Calculations with GPAW 26.7.0 at the TASK level were carried out candidate by candidate to find which of 10 crystals that contain gallium has a band gap of 1.647 eV within 0.100 eV. Prior to these calculations, all structures were relaxed with PBEsol.

The following table lists the mean atomic mass, already known, for each of the candidates.

| candidate | structure | mean atomic mass (u) |
|---|---|---|
| Ga2CdS4 | I-4 | 54.3 |
| GaN | wurtzite | 41.9 |
| Ga4SbAsP2 | Cm | 67.2 |
| AlGa5As6 | P3m1 | 68.8 |
| Ga2O3 | C2/m | 37.5 |
| SrGa2As2 | P2_1/c | 75.4 |
| GaAlP2 | P-4m2 | 39.7 |
| Al2GaSb3 | I-4m2 | 81.5 |
| ScGaN2 | Fd-3m | 35.7 |
| GaTlTeSe | Fmmm | 120.2 |

For crystals that contain gallium, earlier results indicate that the band gap is mostly smaller where the mean atomic mass is higher. We use this to guide the choice.

The first candidate is GaTlTeSe, with a calculated band gap of 1.191 eV. The value lies below the target, and the next candidate, Al2GaSb3, has a lower mean atomic mass of 81.5 u. It yields 1.570 eV. This matches the target of 1.647 eV within the tolerance, so this crystal is the one in question.